**Adjusting the density of Na2TaNbO6 (R-3) by strain along [0001] under uniaxial stress**

This section follows a search for the strain along [0001] under uniaxial stress at which the density of Na2TaNbO6 (R-3) equals 5.689 g/cm³ within 0.004 g/cm³, using PBE in Quantum ESPRESSO. The calculations can only be run at the following settings: -3, -2, -1 and 0 %.

The search begins at 0 %, where the value is 5.662 g/cm³. Our current result is too low. We know from physics that stretching a crystal usually lowers its density. This points to −2 % as the next setting, and the calculation gives 5.718 g/cm³. From a straight line through the two latest points, the target should lie near −1.0 %. The closest setting available, −1 %, yields 5.690 g/cm³. With this value inside the tolerance, the search is complete after three runs.